The aim here is to find, among 13 crystals of space group R3m, one with an elastic constant C33 of 167.73 GPa to within 10.00 GPa. Each candidate gets its own PET-OMAD-S calculation in UPET 0.3.1, one after the other.

For each candidate, the volume per atom is known from calculations done before. The values are:

\begin{tabular}{lr}
\hline
candidate & volume per atom (Å³) \\
\hline
Al5In2P7 & 21.8 \\
Al3In2As5 & 24.9 \\
Ga8SbP5N2 & 18.7 \\
InAlN2 & 12.9 \\
MoSiC2 & 11.4 \\
ZnAlSbTe & 28.6 \\
In5As2P2N & 24.4 \\
AlBAs2 & 18.2 \\
W3Mo4 & 15.5 \\
Mg3BeSeS3 & 21.2 \\
MgSe & 26.2 \\
Li4CdPdPb2 & 18.2 \\
ZnHgTeSe & 28.3 \\
\hline
\end{tabular}

For crystals of space group R3m, past results suggest that a lower elastic constant C33 usually comes with a larger volume per atom. We pick candidates with that in mind. The search opens with In5As2P2N. Its elastic constant C33 is 126.99 GPa. Too low. Going to a smaller volume per atom, we tried Al5In2P7 (21.8 Å³) and got 146.80 GPa. Going by a linear estimate from the last two results, the target lies at a volume per atom of about 19.1 Å³. The best match left is Ga8SbP5N2 at 18.7 Å³, giving 174.44 GPa. This is the one we were looking for, found after three runs.